## Screening films with (11-20) faces by electron affinity

Here we search 13 films with (11-20) faces for an electron affinity of 2.4 eV, to within 0.1 eV. Each candidate is calculated in turn with r2SCAN, using VASP 6.6.1. Structure relaxation was done separately, with PBEsol, ahead of the calculations reported here. From previous calculations, the band gap of every candidate is known. The table lists them.

```
candidate        crystal structure    film  band gap (eV)
GeSnTeS(11-20)                 R3m   6.2 Å            0.5
Al5As2P3(11-20)                R3m   5.9 Å            0.6
Cs2PtC2(11-20)               P-3m1  11.2 Å            1.2
SrAl2Si2(11-20)              P-3m1  10.4 Å            0.3
LiAlS2(11-20)                 P3m1  11.3 Å            2.9
Al2O3(11-20)                  R-3c   9.6 Å            4.0
K4ZnAs2(11-20)                R-3m   5.7 Å            0.8
NaYSO(11-20)                  P3m1   8.5 Å            3.3
NbSiC2(11-20)               P6_3mc   6.4 Å            0.7
Li3AgPCl(11-20)                R3m  14.2 Å            1.8
SnPbSeS(11-20)                 R3m   4.2 Å            1.6
In2AsN(11-20)                  R3m   5.8 Å            0.4
BN(11-20)                 wurtzite   7.6 Å            4.6
```

Among films with (11-20) faces, a larger band gap has mostly gone with a smaller electron affinity in earlier results. That is used here to pick candidates. First up is GeSnTeS(11-20), which gives 4.1 eV. Too high, so the next pick has a larger band gap. That is LiAlS2(11-20), at 2.9 eV, and it comes out at 3.5 eV. That is too high, so a crystal with a larger band gap is next: BN(11-20), whose band gap is 4.6 eV. It gives 2.3 eV. This crystal meets the target, so the search is done.